Search among crystals that contain indium for a given volume per atom

The question is which of 12 crystals that contain indium has a volume per atom of 22.211 Å³, within 0.900 Å³. The volume per atom is calculated with PBE+D3(BJ) in CP2K 2026.2, one candidate after the other.

Candidates and their known mean atomic mass:

```
candidate           mean atomic mass (u)
InSb (wurtzite)                    118.3
Ga3InP4 (R3m)                       56.0
InTe (rock salt)                   121.2
InAgS2 (R-3m)                       71.7
InAs (zinc blende)                  94.9
MgAlInO4 (R3m)                      32.9
InTe (R3m)                         121.2
Al3In2As4P (Cm)                     64.1
InB5PN5 (Cm)                        22.5
In2SbP (P-4m2)                      95.6
In4SbAsP2 (P-42m)                   89.7
In2O3 (Ia-3)                        55.5
```

For crystals that contain indium, earlier results link the two properties. Those with a higher mean atomic mass mostly have a larger volume per atom. The next candidate is chosen on this basis.

The first candidate is In4SbAsP2. Its volume per atom comes out as 28.817 Å³. This is too high. So a crystal with a lower mean atomic mass is next: Ga3InP4, with 56.0 u. It gives 21.685 Å³. This is the one that was looked for. The search stops after two runs.